We are given 15 crystals that contain boron. We look for one whose minimum direct gap equals 5.78 eV to within 0.20 eV. Each candidate is calculated separately with MS2 in GPAW 26.7.0. Earlier calculations give the volume per atom of each candidate. The table below lists these values.

```
candidate	volume per atom (Å³)
GaBN2 (P3m1)	8.8
In3BP4 (P-43m)	21.3
BN (NiAs type)	5.3
B2PN (R3m)	8.7
BAs (zinc blende)	13.6
GaBN2 (R3m)	8.8
BAsO4 (I-4)	11.4
BN (rock salt)	5.3
AlBAs2 (P-4m2)	18.0
InBO3 (R-3c)	10.5
B4Sb2AsP (I-42m)	15.0
BP (wurtzite)	11.6
LiBC (P6_3/mmc)	7.6
AlGaB2N4 (Amm2)	8.3
GaB2P3 (I-4m2)	14.3
```

We can use a trend found in earlier results for crystals that contain boron. In these crystals, the minimum direct gap is mostly smaller where the volume per atom is larger. That guides our choice.

The search begins with AlGaB2N4, which gives 3.57 eV. That value is too low. A smaller volume per atom should help, so we try BN (NiAs type) (5.3 Å³). The result is 5.70 eV. That is close enough to 5.78 eV. This crystal is our answer.